Target: a Fermi velocity of 11.82 ×10⁵ m/s ± 0.02 ×10⁵ m/s for CuSn3 (C2/m), by adjusting the pressure. Calculations: PBEsol, VASP. Runs are restricted to 0, 2, 4 and 6 GPa, and no other settings can be requested.

Starting at 0 GPa, the result is 11.43 ×10⁵ m/s. 4 GPa is tried next and gives 11.71 ×10⁵ m/s. It was the only direction left, because the first run used an extreme setting and its value was too low. A straight line through the last two runs reaches the target at about 5.6 GPa. The nearest available setting is 6 GPa, which gives 11.82 ×10⁵ m/s. With this result inside the tolerance, the search is complete.